This search covered 9 sheets that contain bromine and sought an in-plane Young's modulus of 22 N/m, within 5 N/m. Each candidate was calculated individually with PBE using CP2K 2026.2.

Earlier calculations had provided the mean nearest-neighbour distance for every candidate, as summarised in the following table.

\begin{tabular}{lr}
\hline
candidate & mean nearest-neighbour distance (Å) \\
\hline
CdBr2 & 2.8399 \\
PbBr2 & 3.0961 \\
Hf2BrN2Cl & 2.3531 \\
SrIBr & 3.1765 \\
GeIBr & 2.9125 \\
Hf2BrN2F & 2.2857 \\
SnIBr & 3.1079 \\
Hf2IBrN2 & 2.4147 \\
PbIBr & 3.1536 \\
\hline
\end{tabular}

Candidates were chosen according to earlier findings for sheets that contain bromine, in which a larger mean nearest-neighbour distance mostly accompanied a lower in-plane Young's modulus.

We began with SrIBr, which gave 15 N/m.

As the result was too low, SnIBr followed, with a smaller mean nearest-neighbour distance of 3.1079 Å. It gave 15 N/m.

Since the value fell short of the target, the next candidate was chosen with a smaller mean nearest-neighbour distance. The calculation for PbBr2 (3.0961 Å) yielded 15 N/m.

This result was too low, so a crystal with a smaller mean nearest-neighbour distance was taken next: GeIBr, with 2.9125 Å, gave 23 N/m.

This value fell within the tolerance, so the crystal was accepted and the search was concluded.